The task: find which of 15 crystals that contain indium reaches a band gap of 0.86 eV, within 0.10 eV, calculating one candidate at a time with WC in SIESTA. Relaxation of the structures was done separately, with PBEsol.

For all candidates the mean atomic mass is known beforehand:

```
candidate           mean atomic mass (u)
AlInP2 (P3m1)                      50.94
SrIn2Pt (Cmcm)                    128.09
InTlTe2 (I4/mcm)                  143.60
YScInN3 (Imm2)                     48.45
YSc2InN4 (R-3m)                    43.71
Ga3InP4 (P-43m)                    55.99
Ga2InN3 (Cmc2_1)                   49.38
In2CdSe4 (spinel)                  93.99
Al3InO6 (Cm)                       29.18
CsKInAgCl6 (F-43m)                 60.74
MgNb6In (P-4m2)                    87.07
ZrIn3CN3 (Pm-3m)                   61.21
AlInO3 (R3c)                       37.96
NbVIn2O8 (P2)                      41.79
In2O3 (Ia-3)                       55.53
```

In earlier results for crystals that contain indium, mean atomic mass and band gap mostly move in opposite directions, a higher mean atomic mass coming with lower values of band gap. The next candidate is chosen accordingly. First comes MgNb6In, which gives 0.00 eV. Too low. Moving to a lower mean atomic mass, the next candidate is Ga3InP4 (55.99 u), which yields 1.27 eV. A linear estimate from the last two results points to a mean atomic mass of about 66.02 u. The nearest remaining candidate is ZrIn3CN3, at 61.21 u, which gives 0.00 eV. That is too low, so a crystal with a lower mean atomic mass comes next: CsKInAgCl6, with 60.74 u. It gives 0.83 eV. This crystal is the one looked for, found after four runs.